Here the volume per atom of TaWCN (Pm) should come out at 10.665 Å³, within 0.040 Å³. The unknown is the biaxial strain in the (001) plane. We search for it with r2SCAN runs in the unnamed plane-wave code. Calculations can be run at 0, +1.5, +3 and +4.5 %, and at no other setting.

To begin, we take +3 %. This yields 11.183 Å³.
The result so far is too high. Physics gives a guide here: stretching a crystal usually gives it more volume. Following it, we choose +1.5 % and obtain 10.935 Å³.
On a straight line through the last two results, the target lies at about -0.1 %. At 0 %, the nearest available setting, we get 10.686 Å³.
That is close enough to 10.665 Å³. The search stops after three runs.